Target volume per atom of Ba2NbRuO6 (P4/mmm): search over biaxial strain in the (110) plane

The biaxial strain in the (110) plane at which the volume per atom of Ba2NbRuO6 (P4/mmm) comes to 14.42 Å³, within 0.02 Å³, is sought. Calculations were performed with MACE-MPA-0 in MACE. No settings other than 0, +0.8, +1.6 and +2.4 % were considered in the calculations.

The first run, at 0 %, gives 14.04 Å³. The next run used +1.6 %, which gave 14.30 Å³. This setting was chosen on the side indicated by physics, since stretching a crystal usually gives it more volume and the preceding value was too low. A straight line through the last two runs reaches the target at about +2.34 %. The nearest available setting is +2.4 %, which gives 14.43 Å³. The target 14.42 Å³ is thereby reached within the tolerance, and no further runs were made.